The goal is the biaxial strain in the (001) plane that brings the volume per atom of Y2Ti2O7 (C2/m) to 14.96 Å³, with a tolerance of 0.01 Å³. The runs use r2SCAN in VASP. The available runs cover -0.8, 0, +0.8 and +1.6 % and no other settings.

We start at 0 % and obtain 14.77 Å³. Because stretching a crystal usually gives it more volume, a result that is too low points to +0.8 % as the next setting. That run gives 14.87 Å³. From a linear estimate on the last two points, the target lies at about +1.52 %. The run at the nearest setting, +1.6 %, gives 14.96 Å³. This value falls within the tolerance, and the search concludes.